The search covers 11 films that contain arsenic, looking for a minimum direct gap of 0.911 eV with a tolerance of 0.040 eV. Each candidate is calculated separately with PBE in VASP 6.6.1. Values of the mean nearest-neighbour distance, known from earlier calculations, are given for each candidate in the table below.

\begin{tabular}{lrrr}
\hline
candidate & crystal structure & film & mean nearest-neighbour distance (Å) \\
\hline
AlGa2Sb2As(100) & Imm2 & 8.6 Å & 2.5798 \\
Ga6As5P(010) & Cm & 12.1 Å & 2.4355 \\
Ga2In3As4P(11-20) & R3m & 6.3 Å & 2.5254 \\
AlGa2As2P(010) & Imm2 & 18.0 Å & 2.4171 \\
AlAs(110) & zinc blende & 18.2 Å & 2.4689 \\
Mg2Sn2BiAs3(11-20) & – & 9 Å, Bi at the surface & 2.6271 \\
In3AsPN(010) & Cm & 4.0 Å & 2.2551 \\
AgBiAsI(11-20) & P3m1 & 8.5 Å & 2.7454 \\
Ga2In3As2P3(100) & Imm2 & 6.2 Å & 2.5058 \\
Ga3InAs4(010) & Cm & 6.2 Å & 2.4962 \\
AlInSbAs(110) & P222\_1 & 13.1 Å & 2.5943 \\
\hline
\end{tabular}

Within films that contain arsenic, those with a larger mean nearest-neighbour distance have mostly shown a smaller minimum direct gap in earlier results, and the selection follows this rule.

Calculation starts with Ga2In3As4P(11-20), whose minimum direct gap comes out at 0.780 eV. The next candidate, AlAs(110), has a smaller mean nearest-neighbour distance of 2.4689 Å, chosen because the last result was too low. Its result is 1.554 eV. Joining the last two points by a straight line gives about 2.5158 Å as the mean nearest-neighbour distance for the target. Among those left, Ga2In3As2P3(100) at 2.5058 Å is nearest, with a result of 0.878 eV. The search therefore ends here, with this crystal as the one sought.